Among 9 crystals that contain zinc, we looked for a volume per atom of 14.696 Å³ to within 0.500 Å³, calculating one candidate at a time with r2SCAN in VASP.

We used the known mean atomic mass of the candidates, listed here.

| candidate | structure | mean atomic mass (u) |
|---|---|---|
| K6ZnS4 | P6_3mc | 38.93 |
| VZnO3 | Cmcm | 32.86 |
| ZnS | P4_2/mnm | 48.72 |
| Mg4ZnSnO6 | P-3m1 | 31.44 |
| ZnAg2SnH8 | P3m1 | 33.99 |
| ZnSnSe2 | R-3m | 85.51 |
| ScZn4AlO7 | P6_3/mmc | 34.27 |
| Zn2PCl | P3m1 | 49.30 |
| ZnSiN2 | R-3m | 30.37 |

Earlier results for crystals that contain zinc showed that those with a higher mean atomic mass mostly have a larger volume per atom. This guided the choice of candidates.

We started with Mg4ZnSnO6, which gave 10.318 Å³. Too low. The next candidate, K6ZnS4, had a higher mean atomic mass of 38.93 u and came out at 28.805 Å³. A linear estimate gave about 33.21 u for the mean atomic mass. The closest candidate left was VZnO3, with 32.86 u, and it came out at 13.991 Å³. Following a straight line through the last two points, we aimed for a mean atomic mass of about 33.15 u. The nearest remaining crystal, ZnAg2SnH8 at 33.99 u, gave 14.854 Å³. ZnAg2SnH8 gave 14.854 Å³, which met the target. That was four runs in total.